Finding the strain along [100] under uniaxial stress that gives WMoSe4 (P2_1/m) a chosen transverse strain

The aim is to find the strain along [100] under uniaxial stress at which WMoSe4 (P2_1/m) has a transverse strain of 0.6 %, within 0.1 %. The runs were made with SevenNet-l3i5+D3(BJ) in SevenNet 0.13.0. Runs are possible at -2.4, -1.2, +1.2 and +2.4 %, and not at any setting in between.

The search starts at +1.2 %, with a result of -0.6 %.
It is known that a crystal that is stretched in one direction usually shrinks across it. As the value obtained so far is too low, the search moves to -2.4 %, and the result there is 1.3 %.
A straight line through the last two runs reaches the target at about -1.1 %. The nearest available setting is -1.2 %, which gives 0.6 %.
The target, 0.6 %, is reached within the tolerance, so the search ends.

The runs described so far are gathered below, listed in the order in which they were performed.

| strain (%) | transverse strain (%) |
|---|---|
| 1.2 | -0.6 |
| -2.4 | 1.3 |
| -1.2 | 0.6 |